At which biaxial strain in the (110) plane does the in-plane stress of Ag2O (Pn-3m) come to 0.482 GPa, within 0.040 GPa? We answer this with calculations using PBEsol in SIESTA 5.4.2. The setup permits runs at -1.6, -0.8, +0.8 and +1.6 %. No intermediate or further settings enter the calculation.

The first run, at -0.8 %, gives 0.242 GPa.
Too low. A single run gives no direction, so we add a run at -1.6 %, which yields 0.465 GPa.
The value falls within the tolerance. We stop the search.